**Targeting a given band gap within crystals that contain lithium**

Which of 14 crystals that contain lithium reaches a band gap of 2.1 eV, to within 0.2 eV? Candidates are calculated in turn with LDA in SIESTA. The following table collects the formation energy of each candidate from earlier calculations.

| candidate | structure | formation energy (eV/atom) |
|---|---|---|
| Na2Li2SeS | R3m | -1.257 |
| LiSc2Ir | Heusler | -0.685 |
| LiAgS2 | Pnnm | -0.549 |
| LiTa2AgO6 | R3 | -2.744 |
| Na7LiSe4 | P-43m | -1.145 |
| LiAlC2O6 | R-3 | -2.264 |
| Li6MgCl8 | Fm-3m | -2.166 |
| LiZn | P4/mmm | -0.110 |
| LiAlGe | half-Heusler | -0.348 |
| LiGa2Ni | Heusler | -0.422 |
| NaLi2Sb | P6_3mc | -0.592 |
| LiBiO3 | R-3 | -1.415 |
| LiAlPtSn | F-43m | -0.546 |
| LiScZr2O6 | C2/m | -3.501 |

Within crystals that contain lithium, those with a higher formation energy have mostly shown a smaller band gap in earlier results, and the selection follows this rule.

Calculation starts with LiAlGe, whose band gap comes out at 0.0 eV. This is too low, so a crystal with a lower formation energy is next: LiBiO3, with -1.415 eV/atom. It gives 0.9 eV. Joining the last two points by a straight line gives about -2.838 eV/atom as the formation energy for the target. Among those left, LiTa2AgO6 at -2.744 eV/atom is nearest, with a result of 2.1 eV. The search therefore ends here, with this crystal as the one sought.